Matching a target minimum direct gap within a set of crystals of three elements

This search asks which of 13 crystals of three elements reaches a minimum direct gap of 2.33 eV, within 0.20 eV. The minimum direct gap is computed for a single candidate at each step, with PBE in VASP. Before these calculations, all structures had been relaxed with r2SCAN. Below, each candidate is listed with its mean atomic mass, which we already know.

```
candidate,structure,mean atomic mass (u)
NaNO2,Imm2,17
AlIn2As3,I-4m2,80
MgZnO2,R-3m,30
Pb2TeSe,R-3m,155
ZnIn2Se4,Aem2,87
KClO3,R3m,25
RbBiO2,R-3m,82
Zr3TiO8,Pmmm,37
La2Ti2O7,Cmc2_1,44
ScBiO4,I-4,53
SiGeO4,Fmmm,27
TaNbSe5,P1,96
TiSiO4,P2_1/c,23
```

Earlier results for crystals of three elements show that those with a higher mean atomic mass mostly have a smaller minimum direct gap. We use this to guide the choice.

First up is ZnIn2Se4. Its minimum direct gap is 0.97 eV.

Since the result is below the target, we pick a crystal with a lower mean atomic mass, namely ScBiO4 (53 u). It gives 2.28 eV.

That meets the target of 2.33 eV, and this crystal is the one we were after.